Selection among films that contain phosphorus by ionisation energy

The task is to find, among 9 films that contain phosphorus, one with an ionisation energy of 5.0 eV ± 0.1 eV. The candidates are calculated one after another with PBE in Quantum ESPRESSO.

For each candidate, the table lists the band gap obtained in earlier calculations.

| candidate | crystal structure | film | band gap (eV) |
|---|---|---|---|
| Ga5As4P(11-20) | R3m | 6.0 Å | 0.38 |
| In2AsP(11-20) | R3m | 4.3 Å | 1.67 |
| Al4AsP3(11-20) | R3m | 7.9 Å | 1.32 |
| SrCdPbP2(0001) | – | 15 Å, Pb at the surface | 0.36 |
| CdSnSbP(11-20) | R3m | 4.4 Å | 0.93 |
| Ga2SbP(11-20) | R3m | 4.1 Å | 1.45 |
| In5Sb2As2P(11-20) | R3m | 6.7 Å | 0.52 |
| BaGaCuP2(100) | I-4m2 | 4.0 Å | 0.47 |
| SrZnPF(100) | P4/nmm | 6.1 Å | 0.76 |

The choice is guided by a trend seen in earlier results for films that contain phosphorus: where the band gap is larger, the ionisation energy is mostly higher.

The calculation for In2AsP(11-20), the first candidate, gives an ionisation energy of 5.2 eV. The last value is too high. Choosing a smaller band gap leads to Ga2SbP(11-20), with a band gap of 1.45 eV, which gives 5.2 eV. The result is above the target. The next candidate should have a smaller band gap, and CdSnSbP(11-20) (band gap 0.93 eV) gives 5.1 eV. With a result this close to 5.0 eV, this crystal is the one looked for, and the search is complete.